The question for SnAsF (half-Heusler) is this: at which pressure does its mean nearest-neighbour distance come to 2.6740 Å, within 0.0030 Å? Calculations with PET-OMat-S in UPET 0.3.1 will tell us. Here the choice is limited: a run can be performed at 0, 1.5, 3 and 6 GPa, and at no other setting.

Starting at 6 GPa, we obtain 2.6292 Å.

To correct a value that is too low, we use the fact that pressure usually brings the atoms closer together. It points to 1.5 GPa as the next setting, for which we find 2.6732 Å. This meets the target of 2.6740 Å within the tolerance, which brings the search to an end.